For WMoTeS3 (single layer), the biaxial strain in its plane is sought that gives a mean nearest-neighbour distance of 2.443 Å to within 0.001 Å. Each setting is evaluated with PET-OMAD-S+D3(BJ) in UPET. Runs can be carried out at 0, +0.8, +1.6 and +3.2 %, and at no other settings.

Starting at 0 %, the calculation returns 2.439 Å. Given that stretching a crystal usually moves its atoms apart, and that the present value is too low, the setting +0.8 % follows. Its result is 2.443 Å. Since the target of 2.443 Å is met within the tolerance, the search stops here.